We search 13 crystals that contain indium for one with a minimum optical phonon frequency of 76 cm⁻¹, within 3 cm⁻¹, and calculate the minimum optical phonon frequency with PET-OMat-S in UPET for one candidate at a time.

Earlier calculations provide the bulk modulus of each candidate, listed below.

| candidate | structure | bulk modulus (GPa) |
|---|---|---|
| InFe6Si | R-3m | 128.62 |
| Al2In5Sb2P5 | R3m | 54.10 |
| Cr3In2Fe3 | P-6m2 | 102.13 |
| In2Ni3Cu3 | Pmm2 | 135.54 |
| ScGaIn2O6 | P-6m2 | 157.54 |
| InBN2 | P-4m2 | 198.54 |
| InB4P5 | Cm | 123.41 |
| In2Co3Pd3Sb2 | Pmm2 | 108.54 |
| In3CoCu | P3m1 | 82.72 |
| In6SbAs5 | P3m1 | 46.02 |
| Al4GaIn7N12 | P3m1 | 140.17 |
| InCo3NiCu3 | P-6m2 | 145.69 |
| ScInN2 | P4/nmm | 177.35 |

Earlier results for crystals that contain indium show that those with a higher bulk modulus mostly have a higher minimum optical phonon frequency, and this guides the choice.

The search begins with InCo3NiCu3. Its minimum optical phonon frequency is 67 cm⁻¹. Too low. We therefore turn to ScGaIn2O6, whose bulk modulus is higher at 157.54 GPa, and obtain 76 cm⁻¹. This crystal meets the criterion, and the search closes.